**A band gap target and a screen of crystals that contain fluorine**

To find a crystal among 14 crystals that contain fluorine with a band gap of 4.8 eV (within 0.3 eV), I calculated candidates one at a time using r2SCAN in the unnamed code. Based on earlier calculations, the candidates have the following volume per atom:

```
candidate         structure  volume per atom (Å³)
H7NF4                   R3c                   8.3
KNaF2                  R-3m                  15.2
Y2CF2                 P-3m1                  14.7
NaMgF3     cubic perovskite                  11.8
TaF3              ReO3 type                  17.4
CrF6                    R-3                  13.1
Rb2InAgF6             Fm-3m                  17.7
Ca3MgF8                Cmmm                  12.5
CdF2               fluorite                  13.0
LiF             zinc blende                   9.9
NaF               NiAs type                  12.2
PbF2                   Pnma                  15.9
Na2IF                  R-3m                  22.2
KCdCO3F               P-6m2                  13.9
```

Earlier results for crystals that contain fluorine show that those with a larger volume per atom mostly have a smaller band gap, which helps guide the choice. The first candidate is H7NF4, and its band gap comes out as 8.3 eV. Since the result is above the target, I picked Ca3MgF8, with a larger volume per atom of 12.5 Å³, and got 7.5 eV. That is too high, so a crystal with a larger volume per atom comes next: PbF2, whose volume per atom is 15.9 Å³. It gives 4.8 eV. Close enough: this is the crystal that was wanted.